For AlBiO3 (R-3), we search for the biaxial strain in the (0001) plane that gives a volume per atom of 14.264 Å³ within 0.006 Å³. The runs use r2SCAN+D4 in the unnamed plane-wave code. Calculations are available only at -1.2, 0, +1.2 and +2.4 %.

Run one uses −1.2 % and gives 14.153 Å³. The current result is too low. It is known that stretching a crystal usually gives it more volume. The search therefore moves to 0 %, which gives 14.214 Å³. A straight line through the last two points meets the target near +1.0 %. We take +1.2 %, the nearest setting, which gives 14.250 Å³. The value moved the right way but not far enough. Going on to +2.4 % gives 14.266 Å³. This value is close enough to 14.264 Å³. The search is complete after four runs. Interpolated, the setting for exactly 14.264 Å³ is about +2.25 %.